### Screening crystals of space group C222 for a set density

Among 13 crystals of space group C222, we search for one with a density of 3.02 g/cm³, within 0.20 g/cm³, calculating each candidate in turn with PBE in GPAW. Below, each candidate appears with its known mean atomic mass.

| candidate | mean atomic mass (u) |
|---|---|
| Hf3VSi8 | 67.59 |
| W2MoSi6 | 70.24 |
| Hf2TiWSi8 | 67.78 |
| Ta2MoSi6 | 69.60 |
| Ti2PdSi3 | 47.73 |
| Hf3NbSi8 | 71.09 |
| HfTi2VSi8 | 45.82 |
| Ga3Ge2BiS8 | 58.56 |
| ZrGe2O6 | 36.94 |
| HfNb2O6 | 51.14 |
| Nb2WGe6 | 89.49 |
| Hf3TaSi8 | 78.42 |
| Si2SnO6 | 30.10 |

The search draws on a trend in earlier results for crystals of space group C222. Those with a higher mean atomic mass mostly show a higher density.

Ta2MoSi6 goes first, with a density of 8.05 g/cm³.

To bring the value down, we try Si2SnO6, with a mean atomic mass of 30.10 u, which is lower. It returns 3.00 g/cm³.

This crystal fits the target, and the search finishes after two runs.